### Selection of crystals that contain antimony by volume per atom

This search looked among 14 crystals that contain antimony for one with a volume per atom of 32.946 Å³, within 0.500 Å³. Candidates were calculated one after another using PBE+D3 in Quantum ESPRESSO. The mean atomic mass was available for all candidates before the search and is shown in the following table.

```json
[
  {"candidate": "AlGaSbAs", "structure": "R3m", "mean atomic mass (u)": 73.35},
  {"candidate": "InBSbN", "structure": "P-6m2", "mean atomic mass (u)": 65.35},
  {"candidate": "BiSbTe3", "structure": "R3m", "mean atomic mass (u)": 142.71},
  {"candidate": "SbI2", "structure": "I4/mmm", "mean atomic mass (u)": 125.19},
  {"candidate": "Ga2SbAs", "structure": "P3m1", "mean atomic mass (u)": 84.03},
  {"candidate": "CdCuSb", "structure": "half-Heusler", "mean atomic mass (u)": 99.24},
  {"candidate": "GaAlSb2", "structure": "P3m1", "mean atomic mass (u)": 85.06},
  {"candidate": "AlBSbN", "structure": "P-6m2", "mean atomic mass (u)": 43.39},
  {"candidate": "Sb2TeSe2", "structure": "R3m", "mean atomic mass (u)": 105.81},
  {"candidate": "Mg3Sb2", "structure": "Pn-3m", "mean atomic mass (u)": 63.29},
  {"candidate": "Cs2AgSbCl6", "structure": "Fm-3m", "mean atomic mass (u)": 70.81},
  {"candidate": "Zn2SbI", "structure": "P3m1", "mean atomic mass (u)": 94.86},
  {"candidate": "AlGaInSb3", "structure": "P3m1", "mean atomic mass (u)": 96.13},
  {"candidate": "SrCuSb", "structure": "half-Heusler", "mean atomic mass (u)": 90.98}
]
```

For crystals that contain antimony, earlier results indicated that the volume per atom is mostly larger where the mean atomic mass is higher. This was used to pick candidates. The first calculation, for Ga2SbAs, gave a volume per atom of 26.229 Å³. The value fell short of the target, so the search moved to a higher mean atomic mass, taking Sb2TeSe2 (105.81 u). It gave 28.759 Å³. A linear estimate from the last two results placed the target near a mean atomic mass of 141.85 u. The closest remaining candidate was BiSbTe3, at 142.71 u, which gave 33.246 Å³. With this, the crystal matching 32.946 Å³ had been found, after three runs.